### Finding the biaxial strain in the (001) plane that gives ZnCdTe2 (Cm) a chosen mean nearest-neighbour distance

Here we look for the biaxial strain in the (001) plane at which the mean nearest-neighbour distance of ZnCdTe2 (Cm) equals 2.6904 Å, within 0.0020 Å, based on PBEsol calculations in VASP. Runs are available only at the following settings: -3, -1.5, 0, +1.5 and +3 %.

A first run at 0 % yields 2.6777 Å. The value so far is too low. Since stretching a crystal usually moves its atoms apart, the next setting to try is +1.5 %, and it gives 2.6890 Å. This is close enough to 2.6904 Å, so no further runs are needed.